The question was at which biaxial strain in the (001) plane the mean nearest-neighbour distance of TaNb3C4 (Cmmm) came to 2.224 Å, within 0.003 Å. This was answered by MACE-MPA-0 calculations in MACE 0.3.16. We could run the calculations at -2, -1, 0, +1 and +2 %, and at no other settings.

The first run, at +2 %, gave 2.251 Å. So far the result was too high. It is known that stretching a crystal usually moves its atoms apart. On that basis +1 % was chosen next. It gave 2.248 Å. Since the last step had not gone far enough, the next run went further, to 0 %, and gave 2.241 Å.

From a straight line through the last two points, the target lay at about -2.4 %. At -2 %, the nearest available setting, the result was 2.200 Å. Fitting a straight line to the last two runs gave about -0.8 %. The closest setting on hand, -1 %, was run next and gave 2.223 Å. The result lay within the tolerance, so the search stopped there.